Among 13 crystals that contain copper, the search looks for a mean nearest-neighbour distance of 2.6056 Å, allowing 0.0300 Å. Each candidate is calculated separately with r2SCAN in VASP. Known beforehand for all candidates is the mean atomic mass, given here:

```
candidate          mean atomic mass (u)
CuRhMo2 (P4mm)                       90
AlInCu2O4 (P2/m)                     42
NiCuAg4Sn2 (Pm)                      99
TlCuO (P4_322)                       95
Cu7AgO4 (C2/m)                       51
LiCu3 (I4/mmm)                       49
Cu2H3IO3 (R-3m)                      34
ZnNi2Cu (Heusler)                    62
CuSbTe2 (R-3m)                      110
Cu2PdPtO4 (P2/m)                     62
ScCuNF (P3m1)                        35
Cu2HgGeS4 (P1)                       66
AlCoCuW (P4mm)                       83
```

Earlier results for crystals that contain copper show that those with a higher mean atomic mass mostly have a larger mean nearest-neighbour distance. This guides the choice of candidates.

1. The first candidate is ZnNi2Cu. Its mean nearest-neighbour distance comes out as 2.4442 Å.
2. Below target, so the next candidate is Cu2HgGeS4, with a higher mean atomic mass of 66 u. It gives 2.2766 Å.
3. With Cu2HgGeS4, the value moved away from the target instead of toward it. The mean atomic mass is only a rough guide. The search proceeds. Since the value is below the target, the search moves to a higher mean atomic mass. CuRhMo2, at 90 u, yields 2.6224 Å.

This crystal is the one sought, and the search stops after three runs.